### Finding the biaxial strain in the (001) plane at which Si4GeC3 (P-43m) has the desired density

Calculations with r2SCAN, run in the unnamed code, are used to find the biaxial strain in the (001) plane that gives Si4GeC3 (P-43m) a density of 3.622 g/cm³ within 0.008 g/cm³. The runs are restricted to the settings -1.6, -0.8, 0, +0.8 and +1.6 %. Intermediate values cannot be computed.

The first run, at −0.8 %, gives 3.664 g/cm³. It is known that stretching a crystal usually lowers its density. With the current value too high, this points to 0 % as the next setting, which gives 3.625 g/cm³. Since this is within the tolerance, the search is closed, having taken two runs in total.